### Tuning the minimum direct gap of SnO2 (P6_3mc) by number of layers

To find the number of layers at which the minimum direct gap of SnO2 (P6_3mc) comes to 3.959 eV within 0.070 eV, we ran HSE06@PBE calculations in GPAW 26.7.0. The crystal structures had been relaxed with r2SCAN+D3(BJ) before these calculations. Calculations could be set up at 1, 2, 3 and 5 layers and at no other settings.

At 2 layers, the first calculation gave 4.265 eV. The value was above the target. Since the direction was not yet known, we tried 3 layers next and got 3.930 eV. That result met the target of 3.959 eV, and no further runs were made.